Finding the strain along a shortest lattice vector under uniaxial stress that gives Bi3SbTe6 (single layer) its wanted ionisation energy

For Bi3SbTe6 (single layer), we search for the strain along a shortest lattice vector under uniaxial stress that brings the ionisation energy to 5.570 eV, within 0.004 eV. Each run uses HSE06@PBE in GPAW 26.7.0. Before these calculations, the crystal structures were relaxed with PBE. The available runs use -2.4, -1.2, 0, +1.2 and +2.4 %, and nothing lies in between.

A first run at 0 % returns 5.526 eV. The result lies below the target, and one run leaves the direction open. We therefore calculate at −1.2 % and find 5.475 eV. A linear estimate from the last two runs puts the target near +1.0 %. We run the nearest available setting, +1.2 %, and obtain 5.562 eV. Still not far enough, so the search moves further to +2.4 %, which gives 5.581 eV. Neither +1.2 % nor +2.4 % reaches the target within the tolerance, although their results lie on either side of 5.570 eV, and no setting exists between them. The search therefore reports +1.2 %, the closer of the two, with 5.562 eV. Connecting the two results by a straight line gives about +1.7 % for the target.